The task was to find the strain along [0001] under uniaxial stress that brought the band gap of Zn8SeS7 (P3m1) to 1.449 eV, within 0.010 eV. Each run was an LDA calculation done in VASP 6.6.1. We restricted ourselves to 0, +1, +2 and +3 %, because no calculations could be carried out at any other setting.

Our first run was at 0 %. It gave 1.590 eV.

We had started at one end of the range, and the result there was already too high. Because no setting lay further out on that side, the search could only continue in the other direction. The next run used +2 % and returned 1.444 eV. The value lay within the tolerance, and the search was complete after two runs.